This search looks for the biaxial strain in the (11-20) plane at which GeSnSe2 (R-3m) reaches a mean nearest-neighbour distance of 2.901 Å, within 0.003 Å. I ran the calculations with PBE in GPAW. My runs are restricted to a fixed set of settings, namely -3, -1.5, 0, +1.5 and +3 %.

At -1.5 %, the first result was 2.850 Å. At this point the result is too low. I know that stretching a crystal usually moves its atoms apart, so the next setting to try is 0 %. It gave 2.894 Å. I continued in the same direction to +1.5 %, since the previous step had not gone far enough. It gave 2.902 Å. The result lies within the tolerance of the target, so no further runs are needed. Interpolating between the runs, exactly 2.901 Å would be reached at about +1.31 %.